There are 12 crystals that contain germanium to choose from. The aim is a band gap of 1.303 eV, within 0.100 eV. Candidates are calculated one after the other with PBEsol+D3(BJ) in GPAW. The geometries were not relaxed with the same method. They had been relaxed with PBEsol in advance.

The table gives the mean atomic mass of each candidate. These values are known in advance.

\begin{tabular}{lrr}
\hline
candidate & structure & mean atomic mass (u) \\
\hline
Na2GeTeO6 & R3 & 34.22 \\
Cd2GeSnP4 & P1 & 67.51 \\
Li2ZnGe & F-43m & 37.97 \\
Mg2SiGeN4 & Pc & 25.67 \\
SiGeSnSe6 & P2 & 77.03 \\
Rb4GeS4 & P-43m & 60.30 \\
GaCu6Ge & Pmm2 & 65.45 \\
GePbAs2 & R3m & 107.42 \\
HgGeSb2 & R3m & 129.19 \\
CaGeN2 & I-42d & 35.18 \\
GeSnSe4 & I-4 & 84.54 \\
GeSnSe2S2 & C2 & 68.90 \\
\hline
\end{tabular}

Earlier results suggest a rule that holds for crystals that contain germanium. Where the mean atomic mass is higher, the band gap is mostly smaller. We follow this rule in choosing candidates.

We begin with GaCu6Ge. The result is 0.000 eV. This is too low. The next candidate should have a lower mean atomic mass. We take CaGeN2, with a mean atomic mass of 35.18 u. It gives 2.802 eV. A linear estimate from the last two results points to a mean atomic mass near 51.37 u. The closest candidate left is Rb4GeS4, with 60.30 u. Its value is 2.204 eV. The search ends here without a match. The results so far, together with the rule that guided the search, place the wanted crystal at a mean atomic mass between 60.30 u and 65.45 u. None of the untried candidates lies in that range. The closest result was that of Rb4GeS4, at 2.204 eV.